# Pressure needed to reach a target volume per atom in CsRbSn2Cl6 (P4/mmm)

The task is to find the pressure at which CsRbSn2Cl6 (P4/mmm) has a volume per atom of 29.478 Å³, to within 0.200 Å³. The calculations use PBEsol in VASP. Calculations are available only at the following settings: 0, 1, 2, 3 and 4 GPa.

At 0 GPa, the starting point, the result is 33.218 Å³. The value so far is too high. Since pressure lowers the volume per atom, the next setting to try is 1 GPa, which gives 32.041 Å³. A straight line through the last two runs reaches the target at about 3.2 GPa. The nearest available setting is 3 GPa, which gives 30.218 Å³. A linear estimate from the last two results puts the target near 3.8 GPa. We run the closest available setting, 4 GPa, and obtain 29.479 Å³. This is within the tolerance, so the search ends here.

The table below lists every run described above, in the order in which it was carried out.

```
pressure (GPa)  volume per atom (Å³)
0                             33.218
1                             32.041
3                             30.218
4                             29.479
```